Among 10 sheets that contain tantalum, one was sought with a density of states near the Fermi level of 0.193 states/eV per atom, within 0.020 states/eV per atom. The PBEsol calculations, run in CP2K, took one candidate at a time. Below are the candidates together with their mean nearest-neighbour distance, as found in earlier calculations.

```
candidate	mean nearest-neighbour distance (Å)
TaMo3S8	2.404
TaSe2	2.596
TiTaSe2S2	2.479
TaMo3Se8	2.540
HfTaTe2S2	2.590
TaNb2O6	1.994
TaNb2Se6	2.580
Ta3Se4S2	2.512
TaSnSe2S2	2.532
TaMo3Te8	2.744
```

Among sheets that contain tantalum, a larger mean nearest-neighbour distance had mostly gone together with a higher density of states near the Fermi level in earlier results. The search made use of this.

The first candidate was TiTaSe2S2, with a density of states near the Fermi level of 0.769 states/eV per atom. Too high, and the search moved to a smaller mean nearest-neighbour distance, choosing TaNb2O6 (1.994 Å), which gave 0.182 states/eV per atom. This crystal met the target, and the search ended there.